### Biaxial strain in the (110) plane as a handle on the mean nearest-neighbour distance of InAgS2 (I-42d)

The goal is to find the biaxial strain in the (110) plane at which the mean nearest-neighbour distance for InAgS2 (I-42d) comes to 2.536 Å, within 0.001 Å. I ran PET-OMat-S calculations in UPET at several settings. The calculations can only be done at 0, +1, +2 and +3 %. Any answer has to come from that set.

At 0 %, the first calculation comes out at 2.524 Å. As the value is too low and stretching a crystal usually moves its atoms apart, the search shifts to +1 %. That run gave 2.530 Å. Drawing a straight line through the last two results puts the target at roughly +2.0 %. The closest available setting, +2 %, gives 2.536 Å. That sits within the tolerance of the target, so no further runs are needed. Total: three runs.